# Searching crystals that contain niobium for a wanted density

The question is which of 9 crystals that contain niobium has a density of 4.86 g/cm³, within 0.30 g/cm³. It is answered by calculating the density of the candidates one by one, with rev-vdW-DF2 in CP2K. The following table lists the mean atomic mass of each candidate, which is already known.

| candidate | mean atomic mass (u) |
|---|---|
| TaNbAsP (Imm2) | 94.94 |
| NbMoTe2Se2 (P3m1) | 100.33 |
| Hf4TaNb2C7 (Cm) | 83.20 |
| NbMoS4 (Pmma) | 52.85 |
| NaNbS2 (P6_3/mmc) | 45.00 |
| ScNbTe2Se2 (P-6m2) | 91.83 |
| Ta3NbV2N3 (P1) | 86.63 |
| TaNbWSi6 (Fmm2) | 69.58 |
| NbCl3O (P-42_1m) | 43.05 |

For crystals that contain niobium, the mean atomic mass and the density have mostly risen together in earlier results: a higher mean atomic mass went with a higher density. The next candidate is chosen on this basis. The first candidate is TaNbWSi6, for which a density of 8.00 g/cm³ is obtained. This result is too high, so a crystal with a lower mean atomic mass is chosen next: NaNbS2, whose mean atomic mass is 45.00 u. It gives 4.14 g/cm³. If a straight line is drawn through the last two results, the target is expected at a mean atomic mass of about 49.58 u. The closest candidate left is NbMoS4 (52.85 u), for which 4.67 g/cm³ is obtained. The target, 4.86 g/cm³, is met within the tolerance, so the search ends with this crystal after three runs.